### Crystals with the zinc-blende structure: selection by elastic constant C11

The task is to find, among 9 crystals with the zinc-blende structure, one with an elastic constant C11 of 185.1 GPa to within 8.0 GPa. Candidates are calculated one by one with WC in SIESTA 5.4.2. Earlier calculations give the volume per atom of every candidate, as set out in the following table.

| candidate | volume per atom (Å³) |
|---|---|
| BeO | 6.93 |
| CdSe | 27.86 |
| AlAs | 23.29 |
| AgI | 33.59 |
| InSb | 35.23 |
| MgO | 12.21 |
| ZrC | 16.18 |
| BAs | 13.92 |
| GaP | 20.51 |

The choice is guided by earlier results for crystals with the zinc-blende structure, in which a larger volume per atom is mostly accompanied by a lower elastic constant C11. The first candidate is GaP, with an elastic constant C11 of 135.1 GPa. The value lies below the target, so ZrC, whose volume per atom of 16.18 Å³ is smaller, is calculated next, giving 186.8 GPa. This crystal meets the target within the tolerance and is the one sought, found after two runs.